The task was to identify which of 12 crystals of space group R-3m that contain fluorine has a mean nearest-neighbour distance of 2.53 Å within 0.02 Å. The mean nearest-neighbour distance was computed successively for individual candidates with SevenNet-l3i5 in SevenNet 0.13.0.

The known values of the mean atomic mass for the candidates are given in the following table.

```
candidate  mean atomic mass (u)
LiScF4                     21.3
KNaF2                      25.0
CaSnF4                     39.1
SnPbF4                     67.0
BaGeF6                     40.5
SrSnF4                     47.1
ZrCdF6                     39.7
La2YH6F3                   35.8
BaSnF4                     55.3
ScCuF4                     30.7
LuTeF                     107.2
YAgF4                      45.5
```

Earlier results for crystals of space group R-3m that contain fluorine show that those with a higher mean atomic mass mostly have a larger mean nearest-neighbour distance. This trend was used to guide the choice among the candidates. The search started with LiScF4, whose mean nearest-neighbour distance comes out as 2.12 Å. To raise the result, we selected a crystal with a higher mean atomic mass: BaSnF4, at 55.3 u. Its calculation yields 2.57 Å. A straight line through the two most recent results meets the target at a mean atomic mass near 52.3 u. The nearest remaining candidate, SrSnF4 with 47.1 u, gives 2.52 Å. The search concludes with SrSnF4, whose value of 2.52 Å meets the target after three runs.